We want the pressure at which CoNiSiGe (Pmmm) has a Fermi velocity of 4.75 ×10⁵ m/s, within 0.01 ×10⁵ m/s. The calculations for this are done with LDA in VASP 6.6.1. A different method, PBEsol, was used earlier to relax the crystal structures. One practical point before we go on: calculations can be done only at 0, 3, 6, 9 and 12 GPa.

The first run, at 3 GPa, gives 4.69 ×10⁵ m/s. This value is below the target. With only one run, we cannot yet tell which direction helps, so we try 6 GPa next and get 4.75 ×10⁵ m/s. We have hit the target of 4.75 ×10⁵ m/s closely enough, so no more runs are needed. In total the search took two runs.